The search covers 12 films with (010) faces. The goal is a surface energy within 0.070 J/m² of 0.603 J/m², computed with PET-MAD-S 1.6 in UPET for one candidate after another. From earlier calculations, the candidates have the following mean nearest-neighbour distances:

| candidate | crystal structure | film | mean nearest-neighbour distance (Å) |
|---|---|---|---|
| Sc4AlInN6(010) | Pmmn | 14.2 Å | 2.118 |
| InAlN2(010) | Pna2_1 | 10.0 Å | 1.913 |
| Ga2In3As2P3(010) | Cm | 8.3 Å | 2.428 |
| AlIn2As3(010) | Imm2 | 18.9 Å | 2.519 |
| Al2GaAs3(010) | Imm2 | 6.1 Å | 2.439 |
| CsPbI3(010) | Pnma | 7.1 Å | 3.216 |
| Pb5Se2S3(010) | Immm | 6.1 Å | 2.712 |
| Zn2CdHgS4(010) | Cm | 7.9 Å | 2.336 |
| Ga2Te3(010) | Cc | 12.9 Å | 2.583 |
| YNbO4(010) | C2/c | 10.9 Å | 1.931 |
| CuSbS2(010) | Pnma | 7.7 Å | 2.287 |
| AlSb(010) | Cm | 9.6 Å | 2.671 |

Earlier calculations on films with (010) faces show mean nearest-neighbour distances and surface energies mostly moving in opposite directions: a larger mean nearest-neighbour distance tends to come with a lower surface energy. The search relies on this.

1. The first candidate is CsPbI3(010), with a surface energy of 0.190 J/m².
2. The result lies below the target. A crystal with a smaller mean nearest-neighbour distance comes next, Pb5Se2S3(010) (2.712 Å), and gives 0.141 J/m².
3. Pb5Se2S3(010) goes against the rule of thumb, since its result lies further from the target. The mean nearest-neighbour distance alone does not decide the outcome. Since the value falls short of the target, we pick AlIn2As3(010), with a smaller mean nearest-neighbour distance of 2.519 Å. Its result is 0.596 J/m².

The result meets the target, so this crystal ends the search.